Sought is a crystal among 13 crystals of space group R-3 whose volume per atom lies within 0.500 Å³ of 20.245 Å³. Calculations use r2SCAN in VASP 6.6.1, one candidate after another. Each candidate's mean atomic mass is listed here:

| candidate | mean atomic mass (u) |
|---|---|
| CuAg5Sn6 | 110 |
| Sr2TaBiO6 | 66 |
| La2ScAlO6 | 45 |
| MgSnO3 | 38 |
| TiTeH2O6 | 27 |
| TiMnO3 | 30 |
| Ca3WO6 | 40 |
| MgSnB2O6 | 26 |
| Li3SbS3 | 34 |
| Ba3WO6 | 69 |
| Sr2LaRuO6 | 51 |
| Sr3WO6 | 54 |
| CrGeO3 | 35 |

To choose the next candidate, use the trend seen earlier for crystals of space group R-3: those with a higher mean atomic mass mostly have a larger volume per atom.

For MgSnO3, the first candidate, the calculation gives 11.282 Å³. Too low. Next is CuAg5Sn6, chosen for its higher mean atomic mass of 110 u, and it gives 22.460 Å³. That is too high, so a crystal with a lower mean atomic mass comes next: Ba3WO6, with a mean atomic mass of 69 u. It gives 18.508 Å³. Based on the results so far and the search rule, the mean atomic mass of the wanted crystal should lie between 69 u and 110 u. None of the untried candidates has a value there, so the search stops without a result. The closest value, 18.508 Å³, belongs to Ba3WO6.